This brief looks for the biaxial strain in the (0001) plane at which NbSiC2 (P3m1) has a density of 5.03 g/cm³, to within 0.01 g/cm³. The calculations use PBEsol and are run with Quantum ESPRESSO. For reference, the available settings are -1, 0, +1 and +2 %, and no others.

Starting at 0 %, the calculation gives 4.96 g/cm³.

It is known that stretching a crystal usually lowers its density. With the current value too low, the next setting to try is -1 %, which yields 5.03 g/cm³. That is close enough to the target of 5.03 g/cm³, and the search stops here.